At which pressure does the volume per atom of AlAs (zinc blende) reach 21.3 Å³, within 0.1 Å³? This is determined by calculations with GFN1-xTB in tblite 0.8.0. No settings other than 0, 1.5, 3, 4.5 and 6 GPa were considered in the calculations.

The search is started at 0 GPa, where 21.7 Å³ is obtained.

The next run used 1.5 GPa, which gave 21.3 Å³. This setting was chosen on the side indicated by physics, since pressure lowers the volume per atom and the preceding value was too high.

This value lies within the tolerance, so the search was concluded after two runs.